Finding the right shear strain between [001] and [010] for the mean nearest-neighbour distance of Pt3IrSi4 (Pm)

Our aim was to tune the shear strain between [001] and [010] until the mean nearest-neighbour distance of Pt3IrSi4 (Pm) came within 0.0040 Å of 2.4042 Å. All runs were done in the chgnet package with CHGNet 0.3.0. The runs were limited to 0, +1.5, +3 and +4.5 %, so no other settings were available to us.

At 0 %, the result is 2.4171 Å. The value from the first run, at the extreme setting, was too high. With only one direction left to go, we moved on to +3 %. This run gave 2.3875 Å. Following a straight line through the two latest points, the target should be at roughly +1.3 %. At +1.5 %, the closest setting available, we get 2.3947 Å. So the search ends without a match. The results for the neighbouring settings 0 % and +1.5 % bracket 2.4042 Å, but both are outside the tolerance. We report +1.5 %, which is closest with 2.3947 Å. A straight-line estimate between the two gives about +0.9 %.